Calculations with PBEsol in VASP are used to identify the biaxial strain in the (001) plane that brings the density of BaYFeCuO5 (P4mm) to 6.149 g/cm³, within 0.010 g/cm³. Results can be obtained at -2.4, -1.2, 0, +1.2 and +2.4 %, and at no other settings.

At 0 %, the first run produces a value of 6.303 g/cm³.

The result so far is too high. The relation that stretching a crystal usually lowers its density determines the side on which the search continues, and the calculation at +1.2 % yields 6.234 g/cm³.

Drawing a straight line through the two most recent runs gives an estimate of about +2.7 %. Of the available settings, +2.4 % lies nearest, and the run there gives 6.155 g/cm³.

The value falls within the accepted tolerance, which brings the search to an end after three runs.